## The uniaxial stress of Ba2ZrO4 (I4/mmm) and the strain along [110] under uniaxial stress needed to hit the target

To see where the uniaxial stress of Ba2ZrO4 (I4/mmm) comes to 2.2 GPa within 0.5 GPa, I varied the strain along [110] under uniaxial stress and calculated each case with PBE in Quantum ESPRESSO. I can't choose the setting freely. The runs can be done at -3, -1.5, +1.5 and +3 % and at no other values.

I started at +3 % and got 4.3 GPa. The value so far was too high. Since more stretching needs more tensile stress, I knew which side to go to, and the next run at +1.5 % gave 2.2 GPa. Close enough to the target, so I stopped here.